# Tuning the elastic constant C44 of MgS (rock salt) by pressure

For MgS (rock salt), the pressure is sought at which the elastic constant C44 equals 61.44 GPa to within 0.10 GPa. The calculations employ PET-OMAD-S and were run in UPET. Only the settings 0, 5, 10 and 15 GPa are open to calculation in the present work.

The initial run was made at 0 GPa and produced 53.58 GPa. The starting setting was the most extreme one available. Its value fell short of the target. Settings on the far side do not exist, so the search moved the other way. With 5 GPa, the value is 61.18 GPa.

As the last step did not go far enough, though in the right direction, the next setting was 10 GPa. It produced 61.46 GPa. The result is within the tolerance, so no further runs are required.